# A target transverse speed of sound sought across crystals that contain bismuth

Out of 13 crystals that contain bismuth, the search looks for one with a transverse speed of sound of 1.744 km/s ± 0.050 km/s. Each candidate is calculated in turn with PBE in VASP 6.6.1.

The mean nearest-neighbour distance of each candidate is known from earlier calculations and is listed below.

| candidate | mean nearest-neighbour distance (Å) |
|---|---|
| BiSb7 (R3m) | 2.959 |
| La2AlBiO6 (R-3) | 2.084 |
| InBiN2 (P4/mmm) | 2.474 |
| GaIn3Bi4 (P-43m) | 2.876 |
| Ba2TaBiO6 (Fm-3m) | 2.253 |
| LiBiTe2 (R-3m) | 3.079 |
| Sc2AlBiO6 (R3) | 2.021 |
| InBi (zinc blende) | 2.968 |
| AlInBi2 (P3m1) | 2.835 |
| CsK3Ag2Bi2 (Pm) | 3.283 |
| LuPtBi (half-Heusler) | 2.887 |
| NaLi6BiO6 (R-3m) | 2.033 |
| YBiO4 (I4_1/amd) | 2.071 |

The search draws on a tendency seen in earlier results for crystals that contain bismuth, where those with a larger mean nearest-neighbour distance mostly have a lower transverse speed of sound.

1. Calculated first, Sc2AlBiO6 has a transverse speed of sound of 3.353 km/s.
2. As the result exceeds the target, the next candidate should have a larger mean nearest-neighbour distance. CsK3Ag2Bi2, with 3.283 Å, yields 1.141 km/s.
3. On a straight line through the last two points, the target corresponds to a mean nearest-neighbour distance of approximately 2.939 Å. The nearest remaining crystal, BiSb7 (2.959 Å), gives 1.737 km/s.

This value lies within the tolerance, which identifies the crystal sought. The search stops after three runs.